# Crystals of space group P6_3mc that contain tellurium screened by density

Which of 11 crystals of space group P6_3mc that contain tellurium has a density of 6.455 g/cm³, within 0.100 g/cm³? We calculate the density with PBE in VASP, one candidate at a time.

The following table lists the candidates together with their known mean atomic mass.

| candidate | mean atomic mass (u) |
|---|---|
| K6ZnTe4 | 74 |
| HgCdTe2 | 142 |
| MgTe | 76 |
| ZnSnTe2 | 110 |
| HgZnTe2 | 130 |
| K6CdTe4 | 78 |
| ZnTe | 96 |
| ZnCd2Te3 | 112 |
| ZnPbTe2 | 132 |
| MgCd2Te3 | 105 |
| Zn3Te2Se | 88 |

We can use a trend from earlier results for crystals of space group P6_3mc that contain tellurium: those with a higher mean atomic mass mostly show a higher density.

The first candidate is ZnCd2Te3, and its density comes out as 5.479 g/cm³.

The value is too low. ZnPbTe2, whose mean atomic mass is higher at 132 u, comes next and gives 5.787 g/cm³.

This is too low, so we move to a crystal with a higher mean atomic mass: HgCdTe2, with 142 u. It gives 6.443 g/cm³.

With this result inside the tolerance, the search stops here, after three runs.